The task was to find which of 11 crystals that contain aluminium has a minimum direct gap of 7.18 eV, within 0.20 eV. The minimum direct gap was calculated for one candidate at a time with HSE06 in VASP 6.6.1. The crystal structures had been relaxed with PBEsol beforehand.

The mean atomic mass of each candidate was already known and is listed below.

```
candidate	structure	mean atomic mass (u)
YAl3O6	R3	27
TiAl2PbO6	P4/mmm	41
ScAl3O6	R3	22
Al2GeO5	Pnma	26
AlCuSi2O6	C2/c	24
Al2GaSb2P	P3m1	66
ScAl2InO6	R3	31
Al2Ga3Sb5	R3m	87
AlIn2Sb2P	Imm2	89
AlN	Pa-3	20
CsAlSiO4	Pna2_1	36
```

Among crystals that contain aluminium, earlier data showed mean atomic mass and minimum direct gap mostly moving in opposite directions: a higher mean atomic mass usually meant a smaller minimum direct gap. Candidates were picked accordingly.

TiAl2PbO6 was calculated first. Its minimum direct gap came out at 1.87 eV. With the result too low, the search moved to a lower mean atomic mass: ScAl3O6 (22 u), which gave 7.20 eV. The requirement was met, and no further crystals were examined.